The task is to find, among 13 films with (001) faces, a crystal whose ionisation energy is 7.88 eV within 0.10 eV. I run PBE in CP2K for one candidate after another.

Before starting, I list the mean nearest-neighbour distance of the candidates, which earlier calculations have already provided.

| candidate | crystal structure | film | mean nearest-neighbour distance (Å) |
|---|---|---|---|
| PbS(001) | – | 15 Å, Pb at the surface | 2.8816 |
| TaNO(001) | P2_1/c | 10.3 Å | 1.9589 |
| Al2Ge2O7(001) | C2/c | 13.7 Å | 1.7595 |
| RbF(001) | rock salt | 11.5 Å | 2.8192 |
| ZnO(001) | rock salt | 12.8 Å | 2.1638 |
| ScN(001) | rock salt | 6.8 Å | 2.2015 |
| AgCl(001) | rock salt | 11.2 Å | 2.7947 |
| Sr2Ca3Br10(001) | – | 11 Å, Sr at the surface | 2.9256 |
| YNbO4(001) | P2/c | 10.5 Å | 1.9592 |
| PtSnS(001) | P2_13 | 12.2 Å | 2.4769 |
| PbCO3(001) | Pnma | 4.3 Å | 1.5265 |
| LuTaO4(001) | P2/c | 10.5 Å | 1.9375 |
| ZrTiO4(001) | P2/c | 10.2 Å | 1.9332 |

I choose the candidates using a trend from earlier results: among films with (001) faces, the ionisation energy is mostly lower where the mean nearest-neighbour distance is larger.

I begin the search with TaNO(001) and obtain 6.98 eV. I need a higher value, so I go to a crystal with a smaller mean nearest-neighbour distance. For Al2Ge2O7(001), with 1.7595 Å, I get 7.85 eV. This is the crystal I was looking for, so the search ends after two runs.